At which pressure does the density of Re (hcp) come to 21.766 g/cm³, within 0.040 g/cm³? We answer this with r2SCAN calculations in VASP. Calculations are available only at 0, 5, 10 and 15 GPa.

At 10 GPa, the first calculation yields 21.538 g/cm³.

It is known that pressure raises the density. As the result was too low, the search moved to 15 GPa and obtained 21.779 g/cm³. The result meets the target of 21.766 g/cm³ within the tolerance, ending the search after two runs.